### Which of the films with (001) faces has the ionisation energy we need

Here is the search for an ionisation energy of 6.8 eV, within 0.1 eV, among 12 films with (001) faces. The ionisation energy was calculated for one candidate at a time, with PBEsol in VASP. The table below gives the band gap for each candidate, taken from earlier calculations.

| candidate | crystal structure | film | band gap (eV) |
|---|---|---|---|
| KI(001) | rock salt | 7.0 Å | 4.059 |
| GeTe(001) | rock salt | 8.5 Å | 0.356 |
| SiO2(001) | C2/c | 13.7 Å | 1.984 |
| Ge(001) | diamond | 10.0 Å, H-capped | 1.050 |
| CsReO4(001) | I4_1/amd | 11.0 Å | 4.063 |
| TaAlO4(001) | C2/m | 6.1 Å | 4.339 |
| SiGe(001) | C2/c | 11.1 Å, H-capped | 1.054 |
| SiN2(001) | Pa-3 | 6.7 Å | 3.111 |
| Sb3N5(001) | Cmcm | 10.4 Å | 0.269 |
| BeO(001) | P4_2/mnm | 8.1 Å | 5.454 |
| Al2Ge2O7(001) | C2/c | 13.7 Å | 3.380 |
| HfSe2(001) | P2_1/c | 12.9 Å | 0.896 |

Within films with (001) faces, earlier results point to a higher ionisation energy for those with a larger band gap in most cases, so I used that as a guide.

The first candidate was Ge(001), with an ionisation energy of 4.7 eV. Too low, so I moved to a crystal with a larger band gap, namely TaAlO4(001) (4.339 eV), which gave 6.9 eV. This crystal fits the target, so no further candidates needed checking.